Target: a band gap of 3.66 eV for SiO2 (P3_221), within 0.01 eV. Setting varied: thickness of a film with (0001) faces. Method: PBEsol in GPAW. Only the settings 5.5, 7.3, 9.1 and 10.9 Å can be used here, so any value in between has to be judged from these runs.

Run 1 is at 9.1 Å and yields 3.75 eV.

The value is above the target. With only one point we cannot tell the direction, so we try 7.3 Å, which gives 3.66 eV. This falls inside the tolerance, so no further runs are needed. In total the search took two runs.